**Screening point defects in crystals that contain carbon by change in volume per atom**

We calculate the change in volume per atom of 16 point defects in crystals that contain carbon one after the other with PBEsol in the unnamed code, until a value lies within 0.200 % of 3.078 %.

The candidates and their distances to the site's neighbours, as obtained in earlier calculations, are as follows.

```
candidate	crystal structure	defect	mean distance to neighbours (Å)
TiTa2CN2	Pm	25% B	2.217
Si7C	Pmm2	Al-doped, cell of 32 atoms	2.434
Ta2W2CN3	P3m1	Se-doped, cell of 32 atoms	2.378
Si2Ge2SnC	Cm	P-doped, cell of 36 atoms	2.428
Ti3AlC	Pm-3m	Ta-doped, cell of 40 atoms	2.126
SiC	R3m	3.57% Se	2.025
TaW2Mo2C5	P3m1	16.7% Mn	2.128
Si6GeC5	Pmm2	Ga-doped, cell of 48 atoms	2.042
Ta3CN2	R32	Mo-doped, cell of 24 atoms	2.214
TaC	rock salt	6.25% Al	2.168
ScTaC2	R-3m	N-doped, cell of 28 atoms	2.253
TaNbC2	Cm	Ti-doped, cell of 24 atoms	2.200
HfTiSiC	Pm	In-doped, cell of 32 atoms	2.704
Mg2C	antifluorite	Ge-doped, cell of 48 atoms	2.176
Zr3CN	R-3	Hf-doped, cell of 30 atoms	2.265
Hf5VC2N4	Cm	Ti-doped, cell of 36 atoms	2.203
```

Earlier results for point defects in crystals that contain carbon show that those with a larger distance to the site's neighbours mostly have a larger change in volume per atom. This guides the choice of candidates.

The first candidate is Ge-doped Mg2C, with a change in volume per atom of −0.441 %. Since the value is below the target, the next candidate has a larger distance to the site's neighbours: Al-doped Si7C at 2.434 Å, giving 4.430 %. A linear estimate from the last two results points to a distance to the site's neighbours near 2.362 Å. The closest remaining candidate is Se-doped Ta2W2CN3, at 2.378 Å, with 3.977 %. Joining the last two results by a straight line gives a distance to the site's neighbours of roughly 2.267 Å. Among those left, Hf-doped Zr3CN is nearest at 2.265 Å. It yields −0.219 %. No untried candidate has a distance to the site's neighbours between 2.265 Å and 2.378 Å, the range that the results and the search rule point to. The search therefore ends without a result after four runs. The closest computed value was Se-doped Ta2W2CN3's, 3.977 %.